This section asks which of 10 crystals of space group R-3 that contain oxygen reaches a band gap of 2.70 eV, to within 0.10 eV. Candidates are calculated one by one with LDA in GPAW. The geometries used here come from an earlier relaxation with PBEsol. Each candidate's mean atomic mass is already available. The values are given below.

| candidate | mean atomic mass (u) |
|---|---|
| ScAl3O6 | 22 |
| SrSnO3 | 51 |
| MgTiO3 | 24 |
| ScAlBi2O6 | 59 |
| LiTaO3 | 47 |
| ScGaO3 | 33 |
| NaBiO3 | 56 |
| TaHO3 | 46 |
| GaIn3O6 | 51 |
| Li2NbOsO6 | 39 |

The choice of candidates rests on earlier results for crystals of space group R-3 that contain oxygen. In these, the band gap is mostly smaller where the mean atomic mass is higher.

Beginning with ScAlBi2O6, the calculated band gap is 2.59 eV.

Since the result is too low, NaBiO3 is chosen next for its lower mean atomic mass of 56 u. It yields 1.22 eV.

The result for NaBiO3 moved away from the target, against the rule of thumb. The mean atomic mass is therefore not all that counts. A result that is too low calls for a lower mean atomic mass. The candidate TaHO3 has 46 u. It yields 2.72 eV.

With this result, the target of 2.70 eV is met within the tolerance. The crystal sought has thus been found.